### Finding the strain along [100] under uniaxial stress at which HfSnO4 (Cmmm) reaches a target minimum direct gap

At which strain along [100] under uniaxial stress does the minimum direct gap of HfSnO4 (Cmmm) come to 4.472 eV, within 0.010 eV? This was determined from GLLB-SC calculations in GPAW 26.7.0. Each structure had been relaxed with PBE before the present calculations. Within this study, runs can be made at 0, +1, +2 and +3 % and at no other setting.

Starting from 0 %, we obtain 4.561 eV. +2 % was tried next, because the first run, made at the end of the range of settings, gave a value that was too high and left candidates on one side only. It gave 4.388 eV. From a straight line through the two most recent points, the target lies at roughly +1.0 %. At +1 %, the closest setting available, we obtain 4.476 eV. No further settings were tried, as this value falls within the tolerance. The search thus required three runs.

All calculations from this search appear in the following table, in the order in which they were run.

| strain (%) | minimum direct gap (eV) |
|---|---|
| 0 | 4.561 |
| 2 | 4.388 |
| 1 | 4.476 |